# Target net spin moment per atom among crystals of space group Cmmm

The aim was to find which of 9 crystals of space group Cmmm had a net spin moment per atom of 0.25 μB, within 0.06 μB. The net spin moment per atom was calculated for one candidate at a time with LDA in VASP. The candidates, with their density of states near the Fermi level from earlier calculations, were as follows.

| candidate | DOS within 0.2 eV of the Fermi level (states/eV per atom) |
|---|---|
| Mn2FePd3 | 1.1 |
| VCrO4 | 0.4 |
| VMnS4 | 0.8 |
| ZnCuF4 | 0.4 |
| CoCu | 1.1 |
| FeRh | 1.4 |
| MoSnO4 | 0.5 |
| VMnO4 | 0.5 |
| Fe3Co | 1.4 |

Previous results for crystals of space group Cmmm indicated that the net spin moment per atom mostly rose with the density of states near the Fermi level, those with a higher density of states near the Fermi level having a larger net spin moment per atom. The search followed this. The first candidate was FeRh, with a net spin moment per atom of 1.47 μB. The value was above the target. A lower density of states near the Fermi level was needed, and VMnS4, at 0.8 states/eV per atom, gave 0.22 μB. This crystal met the target within the tolerance, so the search ended here.